**Searching films with (100) faces that contain tungsten for a target work function**

Which of 11 films with (100) faces that contain tungsten has a work function of 4.39 eV, within 0.04 eV? We compute the work function one candidate at a time with PBEsol in GPAW 26.7.0. The table lists the mean nearest-neighbour distance of each candidate, taken from earlier calculations.

| candidate | crystal structure | film | mean nearest-neighbour distance (Å) |
|---|---|---|---|
| WGe2(100) | I4/mmm | 5.0 Å | 2.550 |
| TaW(100) | Cmmm | 9.6 Å | 2.695 |
| CoW2B2(100) | Immm | 7.9 Å | 2.054 |
| NbWO4(100) | P-42_1m | 9.9 Å | 1.939 |
| W3Si5Ge(100) | Fmm2 | 9.1 Å | 2.525 |
| Ti2W3(100) | C2/m | 12.9 Å | 2.616 |
| WMoSi4(100) | Cmmm | 9.1 Å | 2.532 |
| WP(100) | Pnma | 5.7 Å | 2.428 |
| Nb2WMo2(100) | C2/m | 13.0 Å | 2.656 |
| WP2(100) | C2/m | 14.8 Å | 2.399 |
| TaWSi4(100) | C2/m | 12.0 Å | 2.576 |

For films with (100) faces that contain tungsten, earlier results mostly pair a larger mean nearest-neighbour distance with a smaller work function, and this guides the search.

Starting with WP(100), the work function comes out as 5.10 eV. Above the target, hence TaW(100) next, whose mean nearest-neighbour distance of 2.695 Å is larger. Result: 4.11 eV. The last two results, joined by a straight line, suggest a mean nearest-neighbour distance of roughly 2.619 Å. The remaining candidate nearest to it, Ti2W3(100) at 2.616 Å, yields 4.40 eV. That matches 4.39 eV within tolerance, and this crystal is the one looked for, found after three runs.